I wanted to know at which strain along [1-100] under uniaxial stress the transverse strain of Si4Ge (R-3m) would come to -0.28 %, within 0.03 %. This was worked out with PBE calculations in Quantum ESPRESSO. The only settings at which runs could be carried out were -1.5, -0.75, +0.75 and +1.5 %.

A first run was made at -1.5 %. It gave 0.30 %. At this point the value was too high. From physics, a crystal that is stretched in one direction usually shrinks across it. Following this, -0.75 % was run next and gave 0.15 %. From a straight line through the two most recent runs, the target lay at about +1.40 %. The next run was made at +1.5 %, the nearest available setting, and gave -0.29 %. This was within the tolerance of the target, so the search ended.